Tuning the volume per atom of CdCu2SiTe4 (I-42m) through the biaxial strain in the (110) plane

To find the biaxial strain in the (110) plane at which CdCu2SiTe4 (I-42m) attains a volume per atom of 27.80 Å³, within 0.08 Å³, we performed a series of HSE06 calculations with VASP. Since runs are possible only at -2.4, -1.2, 0, +1.2 and +2.4 %, the answer is restricted to these values.

The search started from +2.4 %, which gives a value of 29.11 Å³.

It is known that stretching a crystal usually gives it more volume. As the current result was too high, this pointed to +1.2 % as the next setting, and the run there gave 28.62 Å³.

A straight line through the last two results reaches the target at about −0.8 %. The nearest available setting is −1.2 %, which gives 27.80 Å³.

This value lies within the tolerance, so the search was complete after three runs.

For completeness, every run discussed in this section is collected in the following table, arranged in the order in which it was carried out.

| strain (%) | volume per atom (Å³) |
|---|---|
| 2.4 | 29.11 |
| 1.2 | 28.62 |
| −1.2 | 27.80 |